The aim is to find the thickness of a film with (10-10) faces at which CdTe (wurtzite) has an ionisation energy of 5.33 eV, to within 0.01 eV. Each trial setting is calculated with PBE using Quantum ESPRESSO 7.5. Runs are available at 4, 8.1, 12.1 and 16.2 Å and at no other settings.

Starting at 12.1 Å, we get a result of 5.30 eV. The result is too low, but a single run says nothing about which way to go. A second run at 8.1 Å gives 5.33 eV. That is within the tolerance, and the search stops here, after two runs in total.